Which of 16 crystals that contain sodium has a band gap of 1.10 eV within 0.20 eV? To answer this, the band gap was calculated candidate by candidate using PBEsol in VASP 6.6.1. Values of the volume per atom from earlier calculations are collected below for all candidates.

| candidate | volume per atom (Å³) |
|---|---|
| KNaHf4Bi2O12 (Pmm2) | 13.85 |
| Na6SiTe (Pmmm) | 37.24 |
| NaAlO2 (R-3m) | 9.49 |
| Na2MnO2 (P-3m1) | 14.24 |
| NaLi7F8 (Fm-3m) | 8.63 |
| NaTlH2O2 (Pm) | 14.29 |
| Na6CS (Pmmm) | 26.34 |
| NaS (P6_3/mmc) | 21.58 |
| Na2Li2TeO (R-3m) | 20.22 |
| Na2SnSe3 (P-1) | 26.37 |
| Na2SiO3 (Cmc2_1) | 12.91 |
| Na5LiBr2Cl4 (C2) | 22.43 |
| Rb2NaRhF6 (Fm-3m) | 15.17 |
| KNaMnF4 (I4mm) | 15.35 |
| NaTiSe2 (R-3m) | 20.28 |
| Na3In2F5 (I4/mmm) | 15.07 |

Earlier results for crystals that contain sodium show that those with a larger volume per atom mostly have a smaller band gap. This trend guided the choice of candidates.

Starting with Na5LiBr2Cl4, the band gap comes out as 4.50 eV. Since the value exceeds the target, Na6SiTe was taken next because of its larger volume per atom of 37.24 Å³. The result is 0.00 eV. Too low. Moving to a smaller volume per atom, the next candidate is Na2SnSe3 (26.37 Å³), which yields 1.08 eV. This crystal is the one sought, and the search ends after three runs.